To find a crystal with a volume per atom of 15.107 Å³, within 0.200 Å³, among 11 crystals of space group I4/mmm that contain silicon, the candidates are calculated successively with r2SCAN in VASP 6.6.1.

Each candidate is listed below with its mean atomic mass, which does not need to be calculated.

\begin{tabular}{lr}
\hline
candidate & mean atomic mass (u) \\
\hline
LuPt2Si2 & 124.3 \\
Li2SiN2 & 14.0 \\
LuPd2Si2 & 88.8 \\
Sr2SiO4 & 38.2 \\
Ni2PdSi6 & 43.6 \\
NiPd2Si6 & 48.9 \\
Hf4Co4Si7 & 76.4 \\
SiGe2SnPb8 & 162.5 \\
LaRu2Si2 & 79.4 \\
CaPd2Si2 & 61.8 \\
LuNi2Si2 & 69.7 \\
\hline
\end{tabular}

Earlier results for crystals of space group I4/mmm that contain silicon show that those with a higher mean atomic mass mostly have a larger volume per atom, and this guides the choice of candidates.

The first calculation, for CaPd2Si2, gives a volume per atom of 17.398 Å³. This result is too high, so a crystal with a lower mean atomic mass is taken next: Ni2PdSi6, with a mean atomic mass of 43.6 u. It gives 13.991 Å³. A linear estimate from the last two results suggests a mean atomic mass of roughly 49.6 u. Among the candidates left, NiPd2Si6 (48.9 u) is nearest, and its calculation yields 14.967 Å³. Accordingly, this is the crystal that was looked for, and no further candidates need be examined.